Goal: a maximum instantaneous d-shell moment of 2.929 μB (tolerance 0.008 μB) for CrRh3 (Cu3Au type), by adjusting the strain along [111] under uniaxial stress. Method: PBEsol+DMFT in w2dynamics 1.1.5 on the bands of Quantum ESPRESSO 7.5. Before these calculations, I relaxed all structures with r2SCAN. DMFT describes the paramagnet at 600 K. I can only run calculations at the following settings: 0, +1.2, +2.4 and +3.6 %.

Starting point: 0 %, result 2.826 μB. I started at the end of the available range and got a value that was too low. That leaves only the settings on one side, and I continued with +2.4 %, which gave 2.928 μB. The result lies within the tolerance of the target, so no further runs are needed.